Which of 11 crystals of space group P4/mmm that contain boron had an elastic constant C13 of 93.34 GPa, within 3.00 GPa? We calculated one candidate after another with MACE-MPA-0 in MACE.

The table below lists the mean nearest-neighbour distance of each candidate from earlier calculations.

| candidate | mean nearest-neighbour distance (Å) |
|---|---|
| LaPbB12 | 1.890 |
| ZrHfSiB | 2.562 |
| Zn2Co6BN | 2.019 |
| Mn6Zn2BN | 2.074 |
| LaSnB12 | 1.879 |
| HfTaB2 | 2.357 |
| ZrTaB2 | 2.375 |
| CoNiB2 | 2.139 |
| TiVB2 | 2.198 |
| Zn2Fe6BN | 2.041 |
| LaGeB12 | 1.866 |

In earlier results for crystals of space group P4/mmm that contain boron, the elastic constant C13 was mostly lower when the mean nearest-neighbour distance was larger. The candidates were chosen with this in mind.

1. For the first candidate, CoNiB2, the elastic constant C13 came out as 281.38 GPa.
2. To bring the value down, we picked ZrHfSiB, with a larger mean nearest-neighbour distance of 2.562 Å, and obtained 17.34 GPa.
3. Following a straight line through the last two points to a mean nearest-neighbour distance of about 2.440 Å, we chose ZrTaB2 (2.375 Å). The result was 91.97 GPa.

This crystal was the one sought, which ended the search.